# The biaxial strain in the (001) plane at which MgZnO2 (Cm) reaches a given mean nearest-neighbour distance

For MgZnO2 (Cm), the question is which biaxial strain in the (001) plane brings the mean nearest-neighbour distance to 1.975 Å, within 0.001 Å. Runs with rigid-ion Morse in LAMMPS settle it. Only a discrete set of settings can be examined here, namely -1.6, -0.8, 0, +0.8 and +1.6 %.

The search starts at 0 %, where the calculation gives 1.968 Å. The value so far is too low. Since stretching a crystal usually moves its atoms apart, the next setting lies on the side that corrects this, and it is +1.6 %. It gives 1.976 Å. That is within the tolerance, and the search stops here.